**Worked example: a target maximum zone-centre phonon frequency without LO shift among crystals that contain scandium**

Problem: 11 crystals that contain scandium are candidates for a maximum zone-centre phonon frequency without LO shift of 673.47 cm⁻¹, within 7.00 cm⁻¹. We calculate them one by one with SevenNet-l3i5+D3(BJ) in SevenNet. Below, bulk modulus for each candidate, taken from earlier calculations.

```
candidate          bulk modulus (GPa)
ScZn3GaO6 (R3m)                150.83
ScAlCu2O4 (P-3m1)              155.95
ScAl2GaO6 (P-3m1)              208.37
ScAl3O6 (R3)                   219.24
ScIn3O6 (R3)                   162.55
Sc5Al3N8 (R-3m)                216.38
ScZnTlO4 (R3m)                 134.67
Sc3InO6 (R3)                   172.58
YSc5In2N8 (R3m)                191.87
ScGaIn2O6 (R3)                 171.44
ScInO3 (Cm)                    138.98
```

Guide: in earlier results for crystals that contain scandium, the maximum zone-centre phonon frequency without LO shift is mostly higher where the bulk modulus is higher. Candidate 1 is Sc3InO6, which gives 620.13 cm⁻¹. The result is below the target, so we move to a higher bulk modulus and take ScAl2GaO6, at 208.37 GPa. Result: 744.67 cm⁻¹. By a straight line through the last two points, the target needs a bulk modulus near 187.91 GPa. YSc5In2N8, with 191.87 GPa, is closest among the rest and yields 671.36 cm⁻¹. This is the one looked for. It agrees with 673.47 cm⁻¹ within the tolerance.